### Screening crystals that contain gallium by formation energy

Question: which of 10 crystals that contain gallium has a formation energy of -0.5546 eV/atom, within 0.0200 eV/atom? The formation energy is calculated one candidate at a time with PBEsol in VASP. From earlier calculations, the volume per atom of each candidate is known:

```
candidate    structure  volume per atom (Å³)
YAl6GaN8          C2/m                  9.37
GaFe         CsCl type                 11.63
ScGaIn2N4         C2/m                 11.49
GaIn3As2P2        Pmm2                 25.35
GaIn3AsN3         P3m1                 17.00
AlGa5P3N3           Cm                 15.09
Ga2In2TeSe3       Fmm2                 25.67
ScGa3In2N6        P31m                 13.19
YGaInN3           C2/m                 12.31
Ga2InSb3        C222_1                 30.52
```

The choice of candidates follows a trend seen earlier for crystals that contain gallium. Those with a larger volume per atom mostly have a higher formation energy. The search starts at YAl6GaN8, which gives a formation energy of -1.1498 eV/atom. The result is too low. Moving to a larger volume per atom, GaIn3As2P2 at 25.35 Å³ gives -0.2175 eV/atom. To bring the value down, AlGa5P3N3 is chosen for its smaller volume per atom (15.09 Å³). Result: -0.4316 eV/atom. Above target. Next is YGaInN3, with a smaller volume per atom of 12.31 Å³: -0.5562 eV/atom. This crystal is the one that was looked for, and the search ends.